This memo tracks a search over 14 crystals of space group P-3m1 that contain sulfur. Target elastic constant C12: 44.9 GPa, within 1.0 GPa. Runs use rVV10 in the unnamed plane-wave code, one crystal at a time.

From earlier calculations, the formation energy of every candidate is known. It is listed below.

```
candidate    formation energy (eV/atom)
MnGa2S4                           -0.74
TaNb3S8                           -1.15
Sc2Ge2Se3S2                       -1.10
Hf3NbS8                           -1.53
NbPt3S8                           -0.54
PtSnS4                            -0.47
Hf3MoS8                           -1.40
ZrPt3S8                           -0.70
Nb3SnS8                           -0.93
TaWS4                             -1.01
Ga2CoS4                           -0.67
ZrNb3S8                           -1.26
Sc2Ge2S5                          -1.28
Pt3SnS8                           -0.49
```

Earlier results on crystals of space group P-3m1 that contain sulfur are used here. In that group, the elastic constant C12 is mostly higher where the formation energy is higher.

We start with MnGa2S4. Result: 32.2 GPa. The result is below target. We move to a higher formation energy and pick PtSnS4 (-0.47 eV/atom). Result: 44.3 GPa. This crystal fits the target 44.9 GPa. The search ends here, after two runs.